The question is which of 11 films with (11-20) faces reaches an ionisation energy of 4.30 eV, with a tolerance of 0.08 eV. PBEsol calculations in VASP 6.6.1 test one candidate at a time. Each candidate's band gap is known from earlier calculations and appears in the following table.

| candidate | crystal structure | film | band gap (eV) |
|---|---|---|---|
| Ga2CS(11-20) | R3m | 8.8 Å | 0.7 |
| GaInS3(11-20) | R3c | 9.5 Å | 1.0 |
| Ga2InSbP2(11-20) | P3m1 | 4.1 Å | 1.6 |
| SrCaF4(11-20) | R-3m | 7.9 Å | 5.7 |
| Tl3AsSe3(11-20) | R3m | 4.9 Å | 1.7 |
| Al3Ga2AsP4(11-20) | R3m | 7.8 Å | 1.2 |
| In2BiP(11-20) | R3m | 8.8 Å | 0.6 |
| Cd2AsBr(11-20) | P3m1 | 8.9 Å | 0.8 |
| HfTiCo2Sb2(11-20) | R3m | 8.4 Å | 0.2 |
| GaAlAs2(11-20) | P3m1 | 4.0 Å | 1.9 |
| YAlO3(11-20) | P3m1 | 6.6 Å | 3.6 |

Earlier results for films with (11-20) faces show that those with a larger band gap mostly have a higher ionisation energy, and this guides the choice.

The first candidate is Al3Ga2AsP4(11-20), and its ionisation energy comes out as 5.51 eV.

The result is too high. Next is HfTiCo2Sb2(11-20), whose band gap is smaller at 0.2 eV, and it gives 4.26 eV.

Its result matches the target of 4.30 eV within the tolerance, and the search stops after two runs.